In this search, the setting that changes is the biaxial strain in the (0001) plane, and the goal is a maximum zone-centre phonon frequency without LO shift of 408.3 cm⁻¹ for Mo4Te3Se4S (P3m1), within 1.0 cm⁻¹. All runs use PET-OMat-S+D3(BJ) in UPET. Only the following settings can be computed: 0, +1, +2 and +3 %.

The first run, at 0 %, gives 422.8 cm⁻¹. The first run already used a setting at one end of the available range, and its result came out too high. That leaves only settings on one side to try, so the next run uses +1 %. It gives 415.9 cm⁻¹. Following a straight line through the latest two runs leads to roughly +2.1 %. At +2 %, the closest setting, the value is 408.4 cm⁻¹. With this, the target of 408.3 cm⁻¹ is met within the tolerance, and no further runs are needed.